## The in-plane stress of WSeS (Cm) as a function of biaxial strain in the (001) plane

Using PBE+D3(BJ) in VASP, we search for the biaxial strain in the (001) plane that gives WSeS (Cm) an in-plane stress of 3.9 GPa, within a tolerance of 0.5 GPa. In this set of calculations, runs are possible at -2, -1, +1 and +2 % and nowhere in between.

A first run at -2 % comes out at -5.6 GPa.

We are too low at the moment. Recall that more stretching needs more tensile stress. Following that, we try -1 % next, which gives -2.7 GPa.

The last two runs, joined by a straight line, point to roughly +1.3 %. We take +1 %, the nearest option, which gives 2.5 GPa.

Drawing a straight line through the last two results, we expect the target at about +1.5 %. At +2 %, the nearest setting we can use, the result is 4.9 GPa.

So the search ends without a match. Between +1 % and +2 % the result crosses 3.9 GPa, yet both results miss the tolerance. We report +2 %, which gives 4.9 GPa, as the closest. A linear estimate puts the target at about +1.6 %.